### Selection by shear modulus among crystals with the cubic perovskite structure that contain oxygen

The 13 crystals with the cubic perovskite structure that contain oxygen are searched for a shear modulus of 28.66 GPa, within 2.00 GPa, by calculating one candidate at a time with MACE-MPA-0 in MACE. The table lists the formation energy of each candidate, as obtained in earlier calculations.

| candidate | formation energy (eV/atom) |
|---|---|
| SrTaO3 | -3.015 |
| CaNbO3 | -2.805 |
| ScAgO3 | -0.864 |
| CaSnO3 | -2.230 |
| SnSiO3 | -1.822 |
| AlSbO3 | -1.980 |
| KTaO3 | -2.816 |
| MgSnO3 | -1.624 |
| SrSnO3 | -2.339 |
| CaTiO3 | -3.231 |
| YGaO3 | -2.581 |
| BaSnO3 | -2.329 |
| ZrCdO3 | -2.238 |

For crystals with the cubic perovskite structure that contain oxygen, earlier results link a higher formation energy mostly to a lower shear modulus. The search uses this to choose candidates.

For MgSnO3, the first candidate, the shear modulus is 81.13 GPa.

The result is too high, so ScAgO3 follows, with a higher formation energy of -0.864 eV/atom. It yields 29.03 GPa.

The result is within the tolerance, and this crystal is the one sought.